Matching a wanted band gap across crystals that contain oxygen

Which of 11 crystals that contain oxygen has a band gap of 3.156 eV, within 0.100 eV? We calculate the band gap for one candidate at a time, with LDA in GPAW 26.7.0.

Earlier calculations give the formation energy of each candidate. The table lists them.

```json
[
  {"candidate": "KNb2BiO6", "structure": "I-42m", "formation energy (eV/atom)": -2.51},
  {"candidate": "Ba2ZnMoO6", "structure": "Fm-3m", "formation energy (eV/atom)": -2.72},
  {"candidate": "ZnGeO3", "structure": "R-3", "formation energy (eV/atom)": -1.92},
  {"candidate": "Ba2FeCoO6", "structure": "Fm-3m", "formation energy (eV/atom)": -2.11},
  {"candidate": "YTaO4", "structure": "P-4m2", "formation energy (eV/atom)": -3.48},
  {"candidate": "BaNbSO2", "structure": "P4/mmm", "formation energy (eV/atom)": -2.55},
  {"candidate": "HfSnO3", "structure": "cubic perovskite", "formation energy (eV/atom)": -2.68},
  {"candidate": "LaYV2O8", "structure": "I-4m2", "formation energy (eV/atom)": -3.34},
  {"candidate": "YScO3", "structure": "P6_3/mmc", "formation energy (eV/atom)": -3.92},
  {"candidate": "LaYSc2O6", "structure": "P-3m1", "formation energy (eV/atom)": -3.84},
  {"candidate": "SrNbTeO2", "structure": "P4/mmm", "formation energy (eV/atom)": -1.95}
]
```

Earlier results for crystals that contain oxygen show that those with a higher formation energy mostly have a smaller band gap. We use this to guide the choice. Candidate one is KNb2BiO6. The calculation gives 0.000 eV. Below the target. Next comes YScO3, with a lower formation energy of -3.92 eV/atom. It gives 3.187 eV. So this crystal is the one we want. The search ends.